Sought is the biaxial strain in the (001) plane that brings the minimum optical phonon frequency of P3N5 (Imm2) to 235.9 cm⁻¹, to within 2.0 cm⁻¹, as calculated with PBEsol in VASP 6.6.1. Results can be obtained for -2.4, -1.2, 0, +1.2 and +2.4 %, and for no other settings.

Starting at 0 %, the result is 250.0 cm⁻¹. That is too high, and one run alone does not show which way to go, so a second run is made at +1.2 %. It gives 242.3 cm⁻¹. From the last two runs, a linear estimate gives about +2.2 %. Of the settings available, +2.4 % is nearest: 235.8 cm⁻¹. Result: +2.4 %, where the value is 235.8 cm⁻¹. It took three runs to get there.

For reference, here are all the runs in the sequence in which they were made.

```
strain (%)  min. optical phonon at Γ (cm⁻¹)
0                                     250.0
1.2                                   242.3
2.4                                   235.8
```